Selecting from crystals of space group I-4m2 on the basis of longitudinal speed of sound

The aim is to identify, from 8 crystals of space group I-4m2, a crystal whose longitudinal speed of sound equals 3.527 km/s with a tolerance of 0.100 km/s. Candidates are calculated one after another with MACE-MPA-0 in MACE 0.3.16. Previously computed values of the volume per atom are collected for all candidates in the following table.

```
candidate   volume per atom (Å³)
FeCoPt2                     13.8
In2CuAsSe2                  26.9
LaTaGe2O8                   13.0
In2CuSbSe2                  28.9
YScIn2N4                    13.1
LaScAs2O8                   13.8
In2CuBiSe2                  29.7
Si5GeC4                     12.2
```

Earlier results for crystals of space group I-4m2 indicate that those with a larger volume per atom mostly have a lower longitudinal speed of sound, and this trend guides the choice of candidates.

1. We begin with FeCoPt2, for which the longitudinal speed of sound is 4.710 km/s.
2. As this exceeds the target, a crystal with a larger volume per atom is chosen next: In2CuAsSe2, with 26.9 Å³, which gives 3.765 km/s.
3. Since the result lies above the target, the next candidate should have a larger volume per atom. The choice is In2CuSbSe2 (28.9 Å³), giving 3.562 km/s.

The target is reproduced within the tolerance, and this crystal is accordingly selected.